### A search by mean nearest-neighbour distance among crystals of space group Cm that contain nitrogen

We search 11 crystals of space group Cm that contain nitrogen for a mean nearest-neighbour distance of 2.18 Å, within 0.02 Å. The calculations use MACE-MPA-0 in MACE 0.3.16. One candidate is done at a time.

Known beforehand: the mean atomic mass of every candidate.

| candidate | mean atomic mass (u) |
|---|---|
| Sc3AlGaBN6 | 27.2 |
| TaNb3N4O4 | 48.3 |
| Zr3Ti3WN7 | 49.9 |
| Sc2Ga3InN6 | 41.5 |
| GaAlN2 | 31.2 |
| AlIn2N3 | 49.8 |
| Y2Sc2InN5 | 45.3 |
| TaNb3VN5 | 58.1 |
| Al3Ga4P3N4 | 36.3 |
| TiSiN2O | 24.0 |
| GaIn5As3N3 | 75.9 |

The choice rests on earlier results for crystals of space group Cm that contain nitrogen. In these, the mean atomic mass and the mean nearest-neighbour distance mostly rise together.

First candidate: Sc3AlGaBN6, giving 1.86 Å. The result is below the target. So the next pick is TaNb3VN5, with a higher mean atomic mass of 58.1 u. It gives 2.17 Å. That is close enough to 2.18 Å. This crystal is the answer.